# A search over crystals of four elements for a set transverse speed of sound

We have 12 crystals of four elements. We look for one with a transverse speed of sound of 2.263 km/s, within 0.080 km/s. Each candidate is calculated separately with r2SCAN, using VASP 6.6.1.

The mean atomic mass is known in advance for each crystal. Here are the values.

```
candidate,structure,mean atomic mass (u)
Al2CuAsSe2,I-4m2,58.40
In4SbP2N,Pmm2,82.12
BaGe2PbO6,Fm-3m,58.58
AlHgSbSe,R3m,107.08
MgHg2Te2Se,P3m1,126.61
BiCN2F,Cmcm,53.60
Al3GaAs3P,R3m,50.80
Mg2InAgSe4,I-42m,73.40
Ti2SiGeO8,I-4m2,27.04
CsRbCd2Br6,Fm-3m,92.26
Cd2Si2SbAs3,C2,78.44
In3CuP2Te2,P-4m2,90.64
```

Earlier results for crystals of four elements show that those with a higher mean atomic mass mostly have a lower transverse speed of sound. We use this to choose the next candidate.

Start with BaGe2PbO6. Its transverse speed of sound is 3.793 km/s. Too high. We move to a higher mean atomic mass and choose AlHgSbSe (107.08 u). This gives 1.966 km/s. A linear estimate from the last two results gives a mean atomic mass of about 99.20 u. Among the crystals left, CsRbCd2Br6 is nearest, at 92.26 u. There we get 1.746 km/s. For CsRbCd2Br6 the value moved the wrong way. The rule of thumb fails here. The mean atomic mass alone does not decide the result. We continue. We are too low. A crystal with a lower mean atomic mass should help. Cd2Si2SbAs3 has 78.44 u and gives 2.494 km/s. By a linear estimate, the target needs a mean atomic mass of about 82.71 u. The nearest crystal left is In4SbP2N, with 82.12 u. Its value is 2.407 km/s. The value exceeds the target. Next is In3CuP2Te2, with a higher mean atomic mass, namely 90.64 u. The calculation gives 2.254 km/s. So this is the crystal we wanted. The search took six runs.